At which biaxial strain in the (0001) plane does Hf2Mo3C5 (R-3m) reach a volume per atom of 11.50 Å³, within 0.02 Å³? We answer that by running PET-MAD-S 1.6 calculations in UPET 0.3.1. The runs are limited to 0, +1, +2 and +3 %, with nothing in between.

Starting at 0 %, we get 11.06 Å³. The value so far is too low, and we know that stretching a crystal usually gives it more volume. That points us to +1 %, which gives 11.20 Å³. A straight line through the last two runs hits the target at about +3.1 %. The nearest setting we can use is +3 %, which gives 11.49 Å³. This is close enough to 11.50 Å³, within the tolerance, so the search is done after three runs.